The aim was to find which of 13 crystals of space group Amm2 had a volume per atom of 7.9 Å³, within 0.5 Å³. The volume per atom was calculated for one candidate at a time with PET-OMAD-S+D3(BJ) in UPET.

The mean atomic mass of each candidate was already known and is listed below.

```
candidate	mean atomic mass (u)
GaInP2	61.6
Ga4As3P	66.8
AlGa3As3P	61.5
ZnBe3O4	19.6
AlB5N6	13.8
ZrHf3O8	62.9
ZrHf2SiO8	50.4
InB7N8	18.9
ZrSnPb2O6	72.0
Sc2Al3GaN6	27.1
BaZr2PbO6	62.3
Al2In2AsP3	56.4
Ga4In4As3P5	69.9
```

Previous results for crystals of space group Amm2 indicated that the volume per atom mostly rose with the mean atomic mass, those with a higher mean atomic mass having a larger volume per atom. The search followed this. The calculation for BaZr2PbO6, taken first, gave 14.3 Å³. Too high, so the search moved to a lower mean atomic mass, choosing ZrHf2SiO8 at 50.4 u. It gave 10.4 Å³. Since the value exceeded the target, Sc2Al3GaN6, with its lower mean atomic mass of 27.1 u, was taken next, giving 9.3 Å³. Being too high, the result pointed to a lower mean atomic mass. ZnBe3O4 (19.6 u) was calculated next and gave 8.2 Å³. The crystal sought had been found, after four runs.